## Which of the films that contain oxygen meets an ionisation energy target

One candidate at a time, the ionisation energy is calculated with PBEsol in the unnamed code until one of 11 films that contain oxygen gives 5.584 eV within 0.070 eV.

Earlier calculations give the following mean nearest-neighbour distance for the candidates.

<table>
<tr><th>candidate</th><th>crystal structure</th><th>film</th><th>mean nearest-neighbour distance (Å)</th></tr>
<tr><td>Li3AlGa2O6(010)</td><td>Cm</td><td>9.2 Å</td><td>1.7859</td></tr>
<tr><td>Si6SO11(10-11)</td><td>–</td><td>14 Å, S at the surface</td><td>1.6463</td></tr>
<tr><td>ThZrTiO6(010)</td><td>Cm</td><td>7.8 Å</td><td>1.9495</td></tr>
<tr><td>SrSnO3(001)</td><td>Pnma</td><td>8.6 Å</td><td>2.1108</td></tr>
<tr><td>La2ScInO6(010)</td><td>P2_1/c</td><td>11.3 Å</td><td>2.1373</td></tr>
<tr><td>SiO2(10-11)</td><td>–</td><td>14 Å, O at the surface</td><td>1.5970</td></tr>
<tr><td>Si6SeO11(10-11)</td><td>–</td><td>14 Å, Se at the surface</td><td>1.6706</td></tr>
<tr><td>AmRbO2F2(11-20)</td><td>R-3m</td><td>4.2 Å</td><td>2.1378</td></tr>
<tr><td>SnO2(101)</td><td>rutile</td><td>5.3 Å</td><td>2.0025</td></tr>
<tr><td>Mg2ZnCdO4(11-20)</td><td>P3m1</td><td>5.0 Å</td><td>1.9354</td></tr>
<tr><td>RbReO4(001)</td><td>I4_1/a</td><td>6.5 Å</td><td>1.9264</td></tr>
</table>

The choice of candidate relies on earlier results for films that contain oxygen, in which a larger mean nearest-neighbour distance mostly came with a lower ionisation energy.

Run 1: RbReO4(001). Result 7.453 eV.

Since the value is above the target, La2ScInO6(010) follows, with its larger mean nearest-neighbour distance of 2.1373 Å. It gives 5.532 eV.

The target was 5.584 eV, and this crystal meets it. Search stopped after two runs.